Search over 15 crystals that contain mercury for an effective hole mass of 0.18 mₑ within 0.04 mₑ. Method: PBE+D3(BJ) in GPAW, one candidate per run.

Each candidate's band gap, taken from earlier calculations, is listed below.

```
candidate,band gap (eV)
HgPbI4 (P3m1),1.2
ZnHgI4 (P-4m2),1.6
ZnHgS2 (P3m1),0.5
ZnCdHgS3 (P3m1),0.6
HgPb2I6 (P3m1),1.3
MgHgBr4 (P-4m2),2.1
HgO (P3_121),1.2
CdHgBr4 (C2/m),1.9
Hg2PbSeS2 (I-4m2),0.6
MgHgI4 (P2_1/m),1.7
Rb2HgF4 (I4/mmm),2.0
HgO (Pnma),1.1
Zn2HgTe3 (P6_3mc),0.3
MgHg2SeS2 (I-4m2),0.3
TiHgBi2O6 (P4mm),1.9
```

Earlier results for crystals that contain mercury show that those with a larger band gap mostly have a larger effective hole mass. This guides the choice.

The first run, for ZnCdHgS3, gives 0.23 mₑ. Too high. Next is ZnHgS2, whose band gap is smaller (0.5 eV). Result: 0.22 mₑ. This is the crystal sought. The search took two runs.